Crystals that contain gallium: search by minimum direct gap

The goal is to find, among 11 crystals that contain gallium, one with a minimum direct gap of 0.617 eV ± 0.030 eV. Each candidate is calculated with LDA in VASP. Structures come from an earlier relaxation with PBE+D3(BJ). The candidates and their known mean atomic masses are listed here.

```
candidate          mean atomic mass (u)
Ga2SeS (P-3m1)                    62.62
GaAgCl4 (C2/m)                    53.23
ScGaS3 (P3m1)                     42.17
GaCuCl4 (C2/m)                    45.84
GaInS2 (R3m)                      62.17
GaS (P6_3/mmc)                    50.89
Ga2SeS (Cm)                       62.62
Al2GaInTeSe3 (Cm)                 75.38
Ga8Se7S (Cm)                      71.42
GaSe (P6_3/mmc)                   74.35
Ga2TeSe (P-3m1)                   86.50
```

Among crystals that contain gallium, a higher mean atomic mass has mostly gone with a smaller minimum direct gap in earlier results. The search uses this to pick candidates.

Starting with GaInS2, we obtain a minimum direct gap of 0.737 eV.

Since the value is too high, we choose Ga2SeS (P-3m1), whose mean atomic mass is higher at 62.62 u. The result is 0.990 eV.

For Ga2SeS (P-3m1), the result moved the wrong way. The mean atomic mass is evidently not the only factor. Since the value is too high, we choose GaSe, whose mean atomic mass is higher at 74.35 u. The result is 0.610 eV.

It is the crystal that was looked for, found after three runs.